Searching crystals of four elements for a given formation energy

Here's a search through 14 crystals of four elements for a formation energy of −0.956 eV/atom (tolerance 0.100 eV/atom). Each formation energy is a vdW-DF calculation in SIESTA, done one candidate at a time. Known mean atomic mass for all candidates:

| candidate | structure | mean atomic mass (u) |
|---|---|---|
| CaHfAu8Sb4 | C2/m | 162.95 |
| Ag2Au2TeSe | Amm2 | 136.04 |
| Sr2ZrTiO6 | Fm-3m | 41.03 |
| Mn2BiSbO6 | Cm | 53.66 |
| Li8Ge2SO7 | Pm | 19.16 |
| Li2TaMn3O8 | C2/m | 34.83 |
| Ta2Nb4C3N3 | P3m1 | 67.63 |
| SiGeSnO6 | P1 | 35.05 |
| CaHf2SnO6 | Amm2 | 61.18 |
| MgSi2GeN4 | I-4 | 26.14 |
| Sr2TiRuO6 | I4/m | 42.02 |
| NbWCN | R3m | 75.69 |
| CaVAsO6 | Cm | 29.10 |
| Ta2NbCN2 | Cm | 82.47 |

Earlier results for crystals of four elements show that a higher mean atomic mass mostly goes with a higher formation energy, so that's a useful guide for picking the next candidate. Ag2Au2TeSe comes first, at 0.072 eV/atom. That's too high, so next is a crystal with a lower mean atomic mass: Ta2NbCN2, at 82.47 u. It gives −1.055 eV/atom. It's within the tolerance, so this is the one. Total: two runs.